**Which of the crystals of space group C2/m that contain tellurium has the band gap I was after**

I wanted to find, among 13 crystals of space group C2/m that contain tellurium, one with a band gap of 0.82 eV give or take 0.03 eV. Each candidate was calculated in turn with PBEsol in CP2K. For each candidate, the volume per atom is known from earlier calculations and is shown below.

```json
[
  {"candidate": "K2BiSbTe4", "volume per atom (Å³)": 36.27},
  {"candidate": "KHgTe", "volume per atom (Å³)": 35.20},
  {"candidate": "Pb5TeSe4", "volume per atom (Å³)": 30.56},
  {"candidate": "Ge6Te3Se2S", "volume per atom (Å³)": 23.97},
  {"candidate": "Cd6Te3Se2S", "volume per atom (Å³)": 24.82},
  {"candidate": "Sn3Te2Se", "volume per atom (Å³)": 30.64},
  {"candidate": "Pb6Te3Se2S", "volume per atom (Å³)": 31.25},
  {"candidate": "Ge3Te2Se", "volume per atom (Å³)": 24.95},
  {"candidate": "TiSn3Te2Se2S4", "volume per atom (Å³)": 26.15},
  {"candidate": "Pb3Te2Se", "volume per atom (Å³)": 32.88},
  {"candidate": "Cs2BiSbTe4", "volume per atom (Å³)": 40.26},
  {"candidate": "Sn6Te3Se2S", "volume per atom (Å³)": 29.39},
  {"candidate": "VCr2Te4", "volume per atom (Å³)": 23.78}
]
```

Earlier results for crystals of space group C2/m that contain tellurium suggest that the band gap is mostly larger when the volume per atom is larger. That guided my choice. I started with Pb6Te3Se2S, which gives 0.47 eV. The value is too low, so K2BiSbTe4 is tried next for its larger volume per atom of 36.27 Å³. It gives 0.82 eV. This crystal is the one I was searching for.